Calculations with MACE-MPA-0 in MACE 0.3.16 serve to find the biaxial strain in the (001) plane at which the strain normal to the plane of Sr2MgCd3Bi2Sb2 (Cm) equals 0.99 % within 0.20 %. Calculations are available only at -1.6, -0.8, +0.8 and +1.6 %.

At +1.6 %, the first run yields -1.67 %. The value so far is too low. Since a crystal that is stretched in a plane usually gets thinner across it, the next setting is -0.8 %, which gives 0.87 %. This lies within the tolerance, and the search ends after two runs.